Among 11 crystals of space group P-4m2, one with a minimum optical phonon frequency of 91 cm⁻¹, within 4 cm⁻¹, is wanted. The calculations are done with GFN1-xTB in tblite, candidate by candidate. For each candidate we already have the mean nearest-neighbour distance from previous calculations:

| candidate | mean nearest-neighbour distance (Å) |
|---|---|
| Be4Te3Se | 2.35 |
| GaInP2 | 2.46 |
| Al3AsP2 | 2.39 |
| AlGa2InAs4 | 2.47 |
| GeSnC14 | 1.65 |
| SiGeSn2 | 2.62 |
| Si14GeSn | 2.43 |
| NbSi3C4 | 1.94 |
| Si3Ge4Sn | 2.48 |
| Al6AsP5 | 2.40 |
| HfTi3S8 | 2.47 |

We can narrow the search with a trend seen in earlier results for crystals of space group P-4m2: those with a larger mean nearest-neighbour distance mostly have a lower minimum optical phonon frequency. For Si14GeSn, the first candidate, the calculated minimum optical phonon frequency is 70 cm⁻¹. That is too low. Moving to a smaller mean nearest-neighbour distance, we take Al3AsP2, whose mean nearest-neighbour distance is 2.39 Å. Its result is 61 cm⁻¹. The result for Al3AsP2 went the wrong way, despite the rule of thumb. The mean nearest-neighbour distance alone does not settle the question, so we keep searching. Since the result is below the target, we look for a smaller mean nearest-neighbour distance. Be4Te3Se, at 2.35 Å, gives 94 cm⁻¹. This crystal is the one we were looking for, so the search ends after three runs.